Out of 12 crystals that contain calcium, I wanted one whose minimum direct gap came to 10.360 eV within 0.300 eV. I ran G0W0@PBE calculations in ABINIT, one candidate after another. The geometries came from an earlier relaxation with PBE. The mean atomic mass of each candidate was already known and is listed below.

```
candidate                  mean atomic mass (u)
CaMgF4 (Cmmm)                             23.40
CaMg2Bi2 (P-3m1)                         101.33
CaO (rock salt)                           28.04
CaMg2N2 (P-3m1)                           23.34
CaHfSO2 (P4/mmm)                          56.53
CaS (rock salt)                           36.07
CaHI (P6_3/mmc)                           56.00
CaSnO3 (cubic perovskite)                 41.36
SrCaF4 (P4/mmm)                           33.95
CaSe (rock salt)                          59.52
CaMgAsBr (Pmm2)                           54.80
CaCl2 (rutile)                            36.99
```

Among crystals that contain calcium, earlier results showed mean atomic mass and minimum direct gap mostly moving in opposite directions: a higher mean atomic mass usually meant a smaller minimum direct gap. This guided the choice. I started with CaCl2, which gave 8.204 eV. That was too low, so I took a crystal with a lower mean atomic mass next: CaMgF4, with a mean atomic mass of 23.40 u. It gave 10.529 eV. That was within the tolerance of the target, so this crystal was the one I was looking for.